# Which pressure gives Na4SiGeO6 (Cm) the wanted mean nearest-neighbour distance

At which pressure does the mean nearest-neighbour distance of Na4SiGeO6 (Cm) reach 1.8782 Å, within 0.0030 Å? We answer this with PBE calculations in Quantum ESPRESSO. Only the settings 0, 3, 6 and 9 GPa are available for runs.

We start at 9 GPa and obtain 1.8489 Å. Because pressure usually brings the atoms closer together, a result that is too low points to 3 GPa as the next setting. That run gives 1.8789 Å.

With the result inside the tolerance around the target of 1.8782 Å, the search finishes after two runs. Interpolated between the runs, exactly 1.8782 Å lies at roughly 3.14 GPa.